The aim here is to find the share of Si replaced by Sb at which TiSi (Pnma) has a lattice parameter a of 6.598 Å, to within 0.010 Å. The runs were done with SevenNet-l3i5 in SevenNet. Calculations are available only at the following settings: 0, 6.25, 12.5 and 25 %.

Starting from 0 %, the first result is 6.567 Å.

The first run sat at one end of the available settings and its value came out too low. That leaves only the settings on one side, so the next run uses 12.5 %, which gives 6.630 Å.

A straight-line estimate through the last two runs lands at about 6.2 %. Since 6.25 % is the nearest available setting, that was run next, giving 6.600 Å.

This is within the tolerance of the target, so the search stops here after three runs.